Strain along [100] under uniaxial stress needed for a given transverse strain in CaCo2O4 (Pnma)

The question here is at which strain along [100] under uniaxial stress the transverse strain of CaCo2O4 (Pnma) reaches 0.23 %, within 0.02 %. It is answered with PET-OMat-S calculations in UPET 0.3.1. For this question the available runs cover -1, -0.5, +0.5 and +1 % only.

Starting at +1 %, the calculation gives -0.22 %. Given that a crystal that is stretched in one direction usually shrinks across it, a result that is too low calls for a move toward -0.5 %. The run there gives 0.10 %. A linear estimate from the last two results puts the target near -1.11 %, so the next run is at -1 %, the closest setting available, and gives 0.22 %. This result lies within the tolerance, and the search ends.

Below, the same runs are set out one per row, following the order in which they were made.

| strain (%) | transverse strain (%) |
|---|---|
| 1 | -0.22 |
| -0.5 | 0.10 |
| -1 | 0.22 |